Which of 16 crystals that contain lithium has a formation energy of 0.440 eV/atom, within 0.100 eV/atom? The formation energy is calculated with r2SCAN in the unnamed code, one candidate at a time. For guidance, here is the known mean atomic mass of each candidate:

```
candidate             mean atomic mass (u)
LiAlTe2 (I-42d)                         72
LiZrNbCo (Pmm2)                         63
LiGaSeS (I2_12_12_1)                    47
RbLiTaNbO6 (R3m)                        46
LiScTa (P6_3/mmc)                       78
LiZnAuSn (F-43m)                        97
Li2GeO3 (Cmc2_1)                        22
Na2LiTaSe3S (Cm)                        63
LiTa2Mo (Heusler)                      116
NaLiGa8 (C2/m)                          59
Li3In2 (R-3m)                           50
NaLiBi2O6 (R32)                         54
Li2Nb2PbO7 (I4/mmm)                     43
LiAgO (R3m)                             44
Ca2LiOsO6 (Fm-3m)                       37
LiTiS2 (P-3m1)                          30
```

Earlier work on crystals that contain lithium links mean atomic mass to formation energy. A higher mean atomic mass mostly comes with a higher formation energy. The choice of candidates follows this.

1. We start with LiGaSeS, which gives -1.132 eV/atom.
2. This is too low. The next candidate should have a higher mean atomic mass. LiScTa, at 78 u, gives 0.419 eV/atom.

Its result meets the target of 0.440 eV/atom. This crystal is the answer.